Calculations with CP2K at the PBE level are used to find the share of Mo replaced by Ta at which W3Mo3B2P2 (Amm2) has a lattice parameter b of 9.5269 Å ± 0.0100 Å. Runs exist for 0, 33.3, 66.7 and 100 % only. Other settings are not covered.

Run 1: 33.3 %, result 9.7783 Å.
Since the result exceeds the target and one run cannot show the trend, 0 % is tried next. Result: 9.8561 Å.
Since the last step went the wrong way, 66.7 % is tried on the other side. Result: 9.5542 Å.
The last step moved in the right direction but not far enough. The next run, at 100 %, gives 9.5282 Å.
This value meets the target within the tolerance, and the search is finished after four runs.